## Finding the strain along [001] under uniaxial stress that gives NaAlSi (P4/nmm) a chosen mean nearest-neighbour distance

The strain along [001] under uniaxial stress is varied until the mean nearest-neighbour distance of NaAlSi (P4/nmm), calculated with LDA in GPAW 26.7.0, lies within 0.0005 Å of 2.7212 Å. The choice is limited to -0.75, 0, +0.75 and +1.5 %, since runs are possible only there.

At -0.75 %, the first run gives 2.7008 Å. So far the result is too low, and stretching a crystal usually moves its atoms apart. The search therefore continues with +0.75 %, giving 2.7210 Å. That is close enough to 2.7212 Å. The search needed two runs in all.